# Finding the biaxial strain in the (001) plane at which C (diamond) reaches a chosen mean nearest-neighbour distance

In this example we ask at which biaxial strain in the (001) plane the mean nearest-neighbour distance of C (diamond) reaches 1.5242 Å, within 0.0020 Å. We answer the question with calculations using PBEsol in Quantum ESPRESSO 7.5. The available settings are limited to -2.4, -1.2, 0, +1.2 and +2.4 %, and the answer must be sought among these.

At +2.4 %, the calculated value is 1.5604 Å.

The current value is too high. From physics we expect the following: stretching a crystal usually moves its atoms apart. Following this, we continue with 0 % and obtain 1.5388 Å.

Assuming a straight line through the two most recent points, we expect the target at about -1.6 %. The run at -1.2 %, the nearest available setting, gives 1.5282 Å.

The change went the right way but fell short. A further step, to -2.4 %, yields 1.5176 Å.

The results for -2.4 % and -1.2 % bracket the target of 1.5242 Å, and there is no setting between them. Neither result lies within the tolerance. The best we can report is -1.2 %, which gives 1.5282 Å, together with a linear estimate of about -1.7 % for the setting that would meet the target.